Matching a target bulk modulus within crystals of space group P2/m

Using PET-OMAD-S in UPET 0.3.1, I calculate the bulk modulus of one candidate at a time, looking among 13 crystals of space group P2/m for a value of 62 GPa within 9 GPa. Known volumes per atom from earlier calculations, one per candidate:

| candidate | volume per atom (Å³) |
|---|---|
| CsRbCd8As6 | 27.0 |
| TiPd2PtGe2 | 15.0 |
| YScAlGaN4 | 11.3 |
| HfTi7N8 | 9.6 |
| YScN2 | 12.7 |
| TaW3O8 | 11.1 |
| TiTa2VC4 | 10.2 |
| YSc5N6 | 11.7 |
| ZrPd2PtGe2 | 16.0 |
| ZrHf2In3C6 | 13.0 |
| Al2CuPt | 14.0 |
| AlNiCu2 | 11.7 |
| HfPd2PtGe2 | 15.9 |

I rely on a trend from earlier results for crystals of space group P2/m: those whose volume per atom is larger mostly have a bulk modulus that is lower.

1. First, HfTi7N8: 263 GPa.
2. That is too high, so I turn to a crystal with a larger volume per atom: CsRbCd8As6, at 27.0 Å³. It gives 37 GPa.
3. The result is below the target. Next is ZrPd2PtGe2, whose volume per atom is smaller at 16.0 Å³. It gives 146 GPa.

Search ended without a match. The results and the guiding rule point to a volume per atom between 16.0 Å³ and 27.0 Å³, but none of the remaining candidates falls in that interval. Closest result: CsRbCd8As6, with 37 GPa.